The aim was to find the strain along [11-20] under uniaxial stress at which the volume per atom of Si3N4 (P6_3/m) reached 10.54 Å³ within 0.01 Å³. This was determined from MACE-MPA-0 calculations in MACE. The grid of settings comprised -2.25, -1.5, -0.75 and 0 % only.

The initial setting was 0 %, giving 10.58 Å³.

The value obtained so far was too high. Since stretching a crystal usually gives it more volume, the next run used -0.75 %, which gave 10.54 Å³. The value was within the tolerance, and the search was complete after two runs.